The task is to find which of 15 crystals of three elements has a mean nearest-neighbour distance of 2.95 Å, within 0.05 Å. The mean nearest-neighbour distance is calculated for one candidate at a time with PET-OMat-S in UPET 0.3.1.

Known values of the mean atomic mass for all candidates are given in the following table.

\begin{tabular}{lrr}
\hline
candidate & structure & mean atomic mass (u) \\
\hline
MnFeCo6 & Pmm2 & 58.0 \\
Fe9Co5Ni2 & P4/mmm & 57.2 \\
ZnGeTe2 & P4/mmm & 98.3 \\
Co2SiGe & Pmc2\_1 & 54.6 \\
Zr2TiC & P6\_3/mmc & 60.6 \\
Cd2SeS & P4/nmm & 84.0 \\
Cs2BrCl & C2/m & 95.3 \\
SrEuO2 & Pm & 67.9 \\
MgHgS2 & P6\_3mc & 72.3 \\
Ga5B2N7 & R3m & 33.4 \\
Li3NiC4 & Immm & 15.9 \\
CaZrC4 & C2/m & 29.9 \\
Sn2SeS & R-3m & 87.1 \\
Cd2SeS & Pmc2\_1 & 84.0 \\
Al4As3P & P3m1 & 45.5 \\
\hline
\end{tabular}

Among crystals of three elements, a higher mean atomic mass has mostly been found together with a larger mean nearest-neighbour distance in earlier results. This trend is used to select candidates.

1. The first candidate is MnFeCo6. Its mean nearest-neighbour distance comes out as 2.46 Å.
2. Too low. Moving to a higher mean atomic mass, the next run is Cd2SeS (P4/nmm) (mean atomic mass 84.0 u), with a result of 2.74 Å.
3. The result falls short of the target. The next candidate has a higher mean atomic mass: Cs2BrCl (95.3 u), which gives 3.59 Å.
4. From a straight line through the two most recent results, the target lies at a mean atomic mass of about 86.8 u. The next run is therefore Sn2SeS (mean atomic mass 87.1 u), giving 2.96 Å.

This crystal is the one sought, and the search ends.